The aim is to find the biaxial strain in the (0001) plane at which BN (P-6m2) reaches a density of 2.29 g/cm³, to within 0.02 g/cm³. We use LDA calculations, run in SIESTA 5.4.2. The settings we can compute are limited to -3, -1.5, 0, +1.5 and +3 %.

The first run, at 0 %, gives 2.44 g/cm³. With the value too high at this point, the physics helps: stretching a crystal usually lowers its density. Following that, the next setting is +1.5 %, which gave 2.37 g/cm³. Drawing a straight line through the last two results puts the target at about +3.2 %. We run at +3 %, the closest setting available, and get 2.30 g/cm³. This meets the target of 2.29 g/cm³ within the tolerance, so no further runs are needed.

Here is a summary of all the runs above, listed in the order we ran them.

| strain (%) | density (g/cm³) |
|---|---|
| 0 | 2.44 |
| 1.5 | 2.37 |
| 3 | 2.30 |